# Finding a crystal with a target mean nearest-neighbour distance among crystals that contain bismuth

We want to find, among 13 crystals that contain bismuth, one with a mean nearest-neighbour distance of 2.0602 Å (within 0.0400 Å). Each candidate is calculated in turn using PBE in CP2K.

Each candidate's mean atomic mass is known beforehand and shown below.

\begin{tabular}{lrr}
\hline
candidate & structure & mean atomic mass (u) \\
\hline
BiVO4 & P2/m & 53.99 \\
TaBiO4 & I4\_1/amd & 75.65 \\
GaBiO3 & R3c & 65.34 \\
Pt4Bi7Sb & R3 & 197.08 \\
ZnSnBi2 & R3m & 150.51 \\
Sc2BiSbTe4Se2 & Pm & 108.90 \\
TlBiTeSe & P4/mmm & 154.98 \\
Bi6Sb2AsPCl2O8 & P1 & 90.11 \\
TiAlRuBiO6 & R3 & 48.09 \\
GaIn3BiP3 & Pmm2 & 89.51 \\
PdBi & R-3m & 157.70 \\
YScAlBiO6 & R3 & 46.58 \\
TaBiO4 & I4\_1/a & 75.65 \\
\hline
\end{tabular}

In crystals that contain bismuth, the mean atomic mass and mean nearest-neighbour distance have tended to move together in earlier results: a higher mean atomic mass mostly means a larger mean nearest-neighbour distance. That guides the search.

The first candidate, Sc2BiSbTe4Se2, gives 2.8342 Å. This is too high. Going to a lower mean atomic mass leads to YScAlBiO6, at 46.58 u, which gives 2.0542 Å. This crystal matches the target within tolerance, which ends the search.